This report covers a search among 10 crystals of space group I4/mmm that contain nitrogen for an electron–phonon coupling constant of 0.815 within 0.020. Each candidate is calculated separately with PBEsol in the unnamed plane-wave code.

The candidates and their Drude plasma energies, as obtained in earlier calculations, are listed here.

```
candidate  Drude plasma energy (eV)
Hf3C2N                        5.676
Ti2VCN2                       5.755
Zr2TiN3                       7.237
Zr3CN2                        6.514
Zr2HfCN2                      6.798
HfTi2CN2                      6.228
Zr2HfN3                       8.021
Ti3C2N                        5.239
Zr3C2N                        5.264
Ti3CN2                        6.268
```

Earlier results for crystals of space group I4/mmm that contain nitrogen show that those with a higher Drude plasma energy mostly have a larger electron–phonon coupling constant. This guides the choice of candidates.

Zr2TiN3 is calculated first and gives 1.008. This is too high, so a crystal with a lower Drude plasma energy is next: Zr3CN2, with 6.514 eV. It gives 0.477. The last two results, joined by a straight line, point to a Drude plasma energy of roughly 6.974 eV. Next: Zr2HfCN2 (6.798 eV), result 0.484. Search closed without a match. From the results so far and the rule guiding the search, the wanted crystal should have a Drude plasma energy between 6.798 eV and 7.237 eV, yet none of the untried candidates falls in that range. The closest result was that of Zr2TiN3, at 1.008.